The question was which strain along [100] under uniaxial stress gave Zn3Pt3Sn2 (Pmm2) a mean nearest-neighbour distance of 2.6830 Å, within 0.0009 Å. It was answered with calculations using PET-OMat-S in UPET. Calculations could be carried out only at -2.4, -1.6, -0.8 and 0 %.

A first calculation was made at 0 %. The result was 2.6878 Å. The run left the value too high. As stretching a crystal usually moves its atoms apart, the setting was moved to −0.8 %, and the result was 2.6825 Å. With the result within the tolerance around the target of 2.6830 Å, the search was complete after two runs.